**Target electron affinity among films with (110) faces that contain germanium**

Target: an electron affinity of 2.6 eV, within 0.1 eV, among 8 films with (110) faces that contain germanium. Each candidate is calculated in turn with LDA in CP2K. Earlier calculations give the band gap of each candidate, listed below.

| candidate | crystal structure | film | band gap (eV) |
|---|---|---|---|
| Mg2ZnGeO4(110) | – | 8 Å, Ge at the surface | 1.98 |
| ZnGeAs2(110) | – | 8 Å, As at the surface | 0.38 |
| SiGe(110) | zinc blende | 3.9 Å, H-capped | 2.21 |
| SiGe2Sn(110) | I-42d | 4.2 Å, H-capped | 2.06 |
| CdGeAs2(110) | I-42d | 12.6 Å | 0.62 |
| GeSn(110) | zinc blende | 6.5 Å, H-capped | 1.12 |
| Ge(110) | Ia-3 | 7.3 Å, H-capped | 0.70 |
| Zn2Ge2As3P(110) | – | 8 Å, P at the surface | 0.45 |

In films with (110) faces that contain germanium, earlier results link a larger band gap mostly to a smaller electron affinity. This trend guides which candidate comes next.

We start with CdGeAs2(110), which gives 4.4 eV. This is too high, so a crystal with a larger band gap is next: SiGe2Sn(110), at 2.06 eV. It gives 2.8 eV. Too high, so we move to a larger band gap: SiGe(110), with 2.21 eV, gives 2.6 eV. SiGe(110) gives 2.6 eV and so meets the target, after three runs.